Search log for Al2NiRh (P4/mmm): which pressure gives a change in volume per atom of -1.8 %, with a tolerance of 0.1 %? Each point is a PBEsol calculation in GPAW 26.7.0. Of all possible settings, only 1.5, 3, 4.5 and 6 GPa can be used in a run.

Run 1, at 6 GPa, comes out at -2.9 %. With the starting run at the edge of the range and its value too low, all remaining candidates lie on one side. Result for 3 GPa: -1.5 %.

Bracketed by 3 GPa and 6 GPa. Next is 4.5 GPa, which sits between them, with -2.2 %. No setting meets the tolerance. 3 GPa and 4.5 GPa are neighbours and bracket -1.8 %, yet both miss. The nearer one is 3 GPa, with -1.5 %. Linear interpolation puts the target at roughly 3.6 GPa.